The share of As replaced by Sb at which the effective hole mass of Al5As4P (Imm2) reaches 0.317 mₑ, within 0.001 mₑ, is determined from PBEsol calculations performed with VASP 6.6.1. No settings other than 0, 25, 50, 75 and 100 % were available for the calculations.

At 25 %, a value of 0.330 mₑ is obtained. As this value lies above the target and the direction of change is not yet known, a second run is performed at 0 %, giving 0.410 mₑ. As the value moved away from the target, the search is turned around, and the next run at 50 % yields 0.320 mₑ. The last step went in the right direction but not far enough, so 75 % is tried next, giving 0.317 mₑ. The tolerance is therefore satisfied, and the search was completed after four runs.

The runs are summarized below in chronological order.

| share replaced (%) | hole mass (mₑ) |
|---|---|
| 25 | 0.330 |
| 0 | 0.410 |
| 50 | 0.320 |
| 75 | 0.317 |